The search covers 9 films that contain bismuth. The goal is an ionisation energy of 6.855 eV, within 0.100 eV. One by one, candidates get a PBE calculation in CP2K 2026.2. Past calculations have worked out the band gap for each of these crystals. The table below collects them.

| candidate | crystal structure | film | band gap (eV) |
|---|---|---|---|
| BiSeCl(001) | Pnma | 11.7 Å | 1.653 |
| BiAsO4(001) | I4_1/a | 8.9 Å | 2.343 |
| GaInBiAs(11-20) | R3m | 4.5 Å | 1.058 |
| GaBiO3(001) | C2/m | 20.7 Å | 1.778 |
| Zr2Rh2BiSb(11-20) | R3m | 4.5 Å | 0.308 |
| AlBiO3(11-20) | R3c | 10.8 Å | 2.130 |
| Al2GaBiO6(0001) | – | 9 Å, Bi at the surface | 3.675 |
| NbSi2BiO8(100) | I-4m2 | 6.9 Å | 2.156 |
| Li3Bi(0001) | P6_3/mmc | 8.5 Å | 1.012 |

A rule of thumb guides the next pick. In earlier results for films that contain bismuth, those with a larger band gap mostly have a higher ionisation energy.

We start with GaInBiAs(11-20). The result is 4.646 eV. Too low. NbSi2BiO8(100) has a larger band gap, namely 2.156 eV, so it comes next. It gives 6.849 eV. So the search has found its crystal. It took two runs.